For AlGa2B2N5 (Imm2) we search for the biaxial strain in the (001) plane that gives a minimum direct gap of 4.425 eV within 0.010 eV. Each run is an HSE06@PBE calculation in GPAW. The crystal structures were relaxed beforehand with rVV10, not with the method used for these values. Calculations can be done at -3.6, -2.4, -1.2 and 0 %, and at no other setting.

We start at −1.2 % and get 4.263 eV. Too low, but one point says nothing about the direction. A second run at −3.6 % gives 4.430 eV. The result lies within the tolerance, and we stop the search at this point. Interpolation between our runs puts the exact value of 4.425 eV at roughly −3.53 %.